Target: lattice parameter c of AgGaS2 (I-42d) equal to 10.842 Å within 0.020 Å, varying share of S replaced by Se. Method PBEsol, code VASP 6.6.1. Only 0, 25, 50, 75 and 100 % can be run, and nothing in between.

I began at 25 % and got 10.630 Å. Below the target, and one run cannot tell which way to move. At 0 %: 10.487 Å.

Wrong direction. Going to the other side, at 50 %, gives 10.801 Å. Right direction, too short. Going further, to 75 %, gives 10.897 Å. Result: no match. The neighbouring settings 50 % and 75 % straddle 10.842 Å, and neither is within the tolerance. 50 % is nearest, at 10.801 Å, and a linear estimate between them places the target at about 61 %.

Below is the complete record of runs, in chronological order.

```
share replaced (%),c (Å)
25,10.630
0,10.487
50,10.801
75,10.897
```